# Searching among crystals of space group P4mm for a given density

Which of 14 crystals of space group P4mm has a density of 5.194 g/cm³, within 0.400 g/cm³? We calculate the density for one candidate at a time, using LDA in VASP 6.6.1. The mean atomic mass is already known for every candidate. It is listed below.

```
candidate   mean atomic mass (u)
TiNbPtRu                  109.23
In2BiSb                   140.09
ZrTi2Pb3O9                 63.50
CoPdPtSi3                  74.11
NbPtIrRu                  145.32
CsYO2                      63.45
NbCuPtRu                  113.15
Au3PtIr2                  195.07
Sb2IBrO2                   80.39
MgCdSn2O4                  54.77
SrTiO3                     36.70
LiBiSe2                    93.47
MnFe3CoNi                  56.68
TiCoCu2                    58.47
```

Earlier results for crystals of space group P4mm show that those with a higher mean atomic mass mostly have a higher density. We use this to guide the choice. Our first calculation is for In2BiSb. The density is 8.357 g/cm³. The value is above the target. We therefore choose TiNbPtRu, which has a lower mean atomic mass of 109.23 u, and obtain 12.063 g/cm³. The rule of thumb fails for TiNbPtRu. Its result lies further from the target, so the mean atomic mass does not tell the whole story. We go on. We are above the target, so the next crystal should have a lower mean atomic mass. SrTiO3 fits, with 36.70 u, and gives 5.278 g/cm³. The result lies within the tolerance, so we have found the crystal we wanted after three runs.